The task is to find the pressure at which CaClF (P4/nmm) has a maximum zone-centre phonon frequency without LO shift of 338.4 cm⁻¹, to within 2.0 cm⁻¹. The calculations use PBEsol in Quantum ESPRESSO 7.5. The data set covers the settings 0, 2, 4 and 6 GPa and no others.

Run one is made at 6 GPa. It gives 369.9 cm⁻¹. The search began at one boundary of the settings, where the value proved too high. Moving to the only side left, it tries 2 GPa and finds 349.4 cm⁻¹.

A linear estimate from the last two results puts the target near −0.1 GPa. We run the closest available setting, 0 GPa, and obtain 339.2 cm⁻¹. The value is within the tolerance, which completes the search after three runs.